It is asked at which biaxial strain in the (001) plane the density of NbTeF2 (P4/mmm) reaches 4.626 g/cm³, within 0.020 g/cm³. The question is answered by calculations with PBEsol in SIESTA. The settings open to calculation are restricted to 0, +1.2, +2.4 and +3.6 %.

A value of 4.847 g/cm³ results from the first run, at 0 %.
The value obtained so far is too high. Since stretching a crystal usually lowers its density, the next run is made at +2.4 %, which gives 4.639 g/cm³.
This is within the tolerance, and the search ends.